**Target estimated Vickers hardness search in crystals that contain antimony**

Sought here is a crystal among 10 crystals that contain antimony with an estimated Vickers hardness of 5.93 GPa, within 0.08 GPa. Values come from PET-MAD-S 1.6 in UPET, one candidate at a time. The formation energy of each candidate is known from earlier calculations, as listed below.

| candidate | structure | formation energy (eV/atom) |
|---|---|---|
| Al4Sb2AsP | Cm | -0.42 |
| Ga2InSb2As | Cm | -0.27 |
| In5Sb4As | I-4m2 | -0.25 |
| Al2SbAs | Pmm2 | -0.41 |
| GaIn3Sb2P2 | Cmm2 | -0.25 |
| AlIn3Sb2P2 | Fmm2 | -0.29 |
| Al5GaSbAs3P2 | Cm | -0.52 |
| In6Sb3As2P | Cm | -0.28 |
| Al6Sb3As2P | Cm | -0.40 |
| Ga6Sb3As2P | Cm | -0.31 |

Among crystals that contain antimony, earlier results show that a higher formation energy mostly goes with a lower estimated Vickers hardness, and the choice follows this.

The first candidate is Ga2InSb2As, and its estimated Vickers hardness comes out as 4.32 GPa. Too low. Turning to a lower formation energy, the next candidate is Al4Sb2AsP (-0.42 eV/atom), which gives 5.27 GPa. Linear estimate: a formation energy near -0.52 eV/atom. The closest remaining candidate is Al5GaSbAs3P2 at -0.52 eV/atom, which yields 5.95 GPa. The search ends here, after three runs: this crystal meets the target, 5.93 GPa.